Calculations with PET-OMat-S in UPET are made, one candidate after another, to find which of 11 crystals of space group P3m1 reaches a shear modulus of 56.29 GPa within 7.00 GPa. The mean nearest-neighbour distance of each candidate, known from earlier calculations, is listed in the table below.

```
candidate,mean nearest-neighbour distance (Å)
Co2Ni6Si3Ge,2.334
ZrHf2C2N,2.296
CoCuSe2,2.327
Hg3Te2S,2.738
Ta4WCN4,2.211
Si7SnC8,1.906
Si4GeSnC4,1.971
Zn2HgTe3,2.708
Al2Cu3Ag,2.602
TaWMo2CN3,2.170
CuAgRh,2.657
```

Within crystals of space group P3m1, earlier calculations show that a lower shear modulus mostly accompanies a larger mean nearest-neighbour distance. Candidates are chosen with this in mind.

The search begins with Si4GeSnC4. Its shear modulus is calculated to be 83.83 GPa. The value lies above the target. The search therefore turns to TaWMo2CN3, whose mean nearest-neighbour distance of 2.170 Å is larger, and obtains 210.80 GPa. The calculation for TaWMo2CN3 does not follow the rule of thumb, as the result moves away from the target. Other factors besides the mean nearest-neighbour distance are evidently involved, and further candidates are considered. Being too high, this result points to a crystal with a larger mean nearest-neighbour distance. The choice falls on Hg3Te2S (2.738 Å), which yields 13.00 GPa. The last two results, joined by a straight line, suggest a mean nearest-neighbour distance of about 2.614 Å. Among the candidates not yet calculated, Al2Cu3Ag (2.602 Å) is closest. It gives 18.87 GPa. As the result falls short of the target, the next candidate should have a smaller mean nearest-neighbour distance. Co2Ni6Si3Ge, with 2.334 Å, gives 55.30 GPa. The search thus ends with this crystal, whose value matches the target of 56.29 GPa within the tolerance.